# A target effective hole mass among single layers

The search looks among 11 single layers for one with an effective hole mass of 0.568 mₑ, within 0.010 mₑ. Each candidate is calculated in turn with optB88-vdW in CP2K. The calculations used structures relaxed beforehand with PBE+D3(BJ).

The following table shows the minimum direct gap for each candidate, taken from earlier calculations.

```
candidate	minimum direct gap (eV)
WMo2Se4S2	1.6
Bi2Sb2Te4SeS	1.1
Sn5Se3S7	1.0
WMoTeSe3	1.4
W2Se3S	1.7
PtS2	1.9
WMoSe4	1.5
ZrHf2S6	1.3
BiSbTe2Se	1.2
HfSn2Se6	0.9
Ga2TeSe	1.2
```

The search was guided by earlier results for single layers. In these, the effective hole mass is mostly larger where the minimum direct gap is larger.

The search starts with PtS2. The result is 1.842 mₑ. The result is above the target. So the next candidate has a smaller minimum direct gap: Sn5Se3S7, at 1.0 eV. It gives 0.408 mₑ. From the last two results, a linear estimate gives a minimum direct gap of about 1.1 eV. The next candidate is Bi2Sb2Te4SeS, with 1.1 eV. It gives 0.472 mₑ. A linear estimate from the last two results gives a minimum direct gap of about 1.3 eV. The closest remaining crystal is ZrHf2S6, at 1.3 eV. Its result is 0.261 mₑ. ZrHf2S6 does not follow the rule of thumb. Its result lies further from the target. Other factors besides the minimum direct gap play a part. The search continues. Since the result is below the target, I chose a crystal with a larger minimum direct gap, namely WMoSe4 (1.5 eV), which gave 0.563 mₑ. This is the crystal that was looked for. No further crystals were checked.